In this example we had 8 films with (001) faces that contain nitrogen and wanted to find one with a surface energy of 1.0 J/m², within 0.1 J/m². We calculated the surface energy with LDA in CP2K 2026.2, one candidate at a time.

Earlier calculations had given us the mean nearest-neighbour distance for each candidate. The table below lists them.

```
candidate      crystal structure    film  mean nearest-neighbour distance (Å)
ScInN2(001)             I4_1/amd   9.1 Å                                 2.19
InN(001)               rock salt  14.0 Å                                 2.30
AlN(001)               rock salt  12.2 Å                                 1.99
AlGaInN3(001)               P2_1   9.8 Å                                 1.89
TiN(001)               rock salt  10.6 Å                                 2.04
ZrN(001)               rock salt   6.8 Å                                 2.20
Ti2N(001)                 rutile   6.0 Å                                 1.95
Sc2InN3(001)                Immm   9.6 Å                                 2.12
```

Our choice was guided by earlier results for films with (001) faces that contain nitrogen. In those, a larger mean nearest-neighbour distance had mostly come with a lower surface energy. We started with Sc2InN3(001). Its surface energy was 3.0 J/m². Too high. We moved to a crystal with a larger mean nearest-neighbour distance and chose InN(001), at 2.30 Å. Its result was 1.0 J/m². Since this matched the target of 1.0 J/m² closely enough, we had found the crystal we wanted.